Goal: among 12 crystals of space group R-3m that contain tellurium, find one whose mean nearest-neighbour distance is 2.83 Å within 0.02 Å. Method: LDA calculations in CP2K 2026.2, one candidate after another. The table below lists the mean atomic mass of each candidate, which is already known.

```
candidate    mean atomic mass (u)
CsLaTe2                    131.75
SnSb2Te4                   124.66
Cd4TeS3                     84.18
Sc2Te3                      94.54
Ge2Pb3Te5                  140.49
Sn2TeS3                     76.87
Bi4Te3                     174.10
Pb2TeS                     143.51
P4Te3                       72.39
Sc2GeTe2Se2                 82.24
Ga2Bi2Te3                  134.32
ZnSnTe2                    109.82
```

To decide which candidate to try, we use what is known about crystals of space group R-3m that contain tellurium. Earlier results show that those with a higher mean atomic mass mostly have a larger mean nearest-neighbour distance. We start with SnSb2Te4, which gives 3.04 Å. The value exceeds the target, so a crystal with a lower mean atomic mass comes next. For Cd4TeS3, with 84.18 u, the result is 2.73 Å. Linear estimate: a mean atomic mass of about 97.24 u. Nearest candidate left: Sc2Te3, with 94.54 u. Result: 2.83 Å. This matches the target of 2.83 Å within the tolerance, so this crystal is the one we are looking for.